Tuning the band gap of CaSnBi2O6 (R-3) by biaxial strain in the (0001) plane

For CaSnBi2O6 (R-3), the biaxial strain in the (0001) plane is adjusted until the band gap comes to 2.74 eV, within 0.01 eV. The band gap is calculated with PBE in VASP. Runs are available only at -1.5, -0.75, 0, +0.75 and +1.5 %.

Run one is at -0.75 % and gives 2.68 eV. This is below the target. A second run at +0.75 % is needed to see the trend. It gives 2.81 eV. A straight line through the last two results meets the target near -0.06 %. The run at 0 % gives 2.74 eV. The search finished after three runs. The last result is within the tolerance.